Search for Ag5Hg4 (I4/mmm): at what share of Ag replaced by Pd is the transverse speed of sound equal to 1.27 km/s, within 0.02 km/s? Each run is a MACE-MPA-0 calculation in MACE. Runs are available only at 20, 60, 80 and 100 %.

Run 1 at 80 % gives 1.33 km/s. Too high. A second run at 60 % shows which way to go. It gives 1.23 km/s. No setting meets the target. The target of 1.27 km/s lies between the results for 60 % and 80 %, but neither is within the tolerance. The closest is 60 %, with 1.23 km/s. A straight line between the two results reaches 1.27 km/s at about 68 %.